## The density of states near the Fermi level of crystals that contain carbon: a search for a given value

Among 12 crystals that contain carbon, a crystal with a density of states near the Fermi level of 0.89 states/eV per atom, within 0.03 states/eV per atom, was sought. Candidates were calculated one after another with RPBE in SIESTA 5.4.2.

For all candidates, the mean atomic mass had already been established. It is listed below.

| candidate | structure | mean atomic mass (u) |
|---|---|---|
| VC | rock salt | 31.48 |
| ZrWC | Ima2 | 95.69 |
| Si2C | Imm2 | 22.73 |
| HfTiCN | P4/mmm | 63.09 |
| HfSiCN | P4/mmm | 58.15 |
| MgAlHC | P4/mmm | 16.08 |
| KAgMo2C2 | P-6m2 | 60.48 |
| Hf2Ta3C5 | R-3m | 95.99 |
| MoC | WC type | 53.98 |
| HfVCN | P4/mmm | 63.86 |
| ZrHfWC | P-6m2 | 116.39 |
| TaNbC | R3m | 95.29 |

Among crystals that contain carbon, earlier results had shown that a higher mean atomic mass was mostly accompanied by a higher density of states near the Fermi level. I used this to choose the next candidate.

Starting with ZrWC, the density of states near the Fermi level was found to be 0.49 states/eV per atom. As the result lay below the target, ZrHfWC was taken next for its higher mean atomic mass of 116.39 u, and it gave 0.90 states/eV per atom. It was thus the crystal the search had aimed at, and no further candidates were examined.